Locating the pressure at which HfSnSe2S2 (Pm) reaches the wanted density

Task for HfSnSe2S2 (Pm): tune the pressure until the density hits 6.362 g/cm³, within 0.030 g/cm³. All runs use rev-vdW-DF2 in CP2K. The setup allows runs at 0, 1, 2, 3 and 4 GPa and at no other settings.

First run at 0 GPa: 5.795 g/cm³.

So far the value is too low, and pressure raises the density. This points to 1 GPa as the next setting. It gives 5.993 g/cm³.

Drawing a straight line through the last two points puts the target near 2.9 GPa. At 3 GPa, the nearest option, we obtain 6.269 g/cm³.

The linear estimate from the last two runs points to 3.7 GPa. We run at 4 GPa, the closest setting we have, and get 6.383 g/cm³.

This meets the target of 6.362 g/cm³, so no further runs are needed.